### The mean nearest-neighbour distance of Ni2PdPtSi4 (Pm) as a function of biaxial strain in the (001) plane, with a search for a target value

For Ni2PdPtSi4 (Pm), I want the biaxial strain in the (001) plane that puts the mean nearest-neighbour distance at 2.3317 Å, within 0.0008 Å. The runs use LDA in SIESTA. I could only run the calculations at -1.6, -0.8, 0, +0.8 and +1.6 %.

At +0.8 %, the first result is 2.3276 Å. The last result was too low. Since stretching a crystal usually moves its atoms apart, the target lies toward +1.6 %, and that run gave 2.3318 Å. This falls within the tolerance, so I ended the search. Between the runs, interpolation gives about +1.581 % for exactly 2.3317 Å.